The task is to find the biaxial strain in the (001) plane that gives InP (zinc blende) a maximum zone-centre phonon frequency without LO shift of 307 cm⁻¹. The result may differ from the target by 1 cm⁻¹. Each run uses PBEsol in GPAW. Runs can be carried out at -3, -1.5, 0, +1.5 and +3 % and at no other settings.

The first setting tried is 0 %. The calculation gives 299 cm⁻¹.

The value so far is too low. The direction of change is not yet known. A run at -1.5 % is made to find it. It gives 307 cm⁻¹.

The result falls inside the tolerance. The search is complete.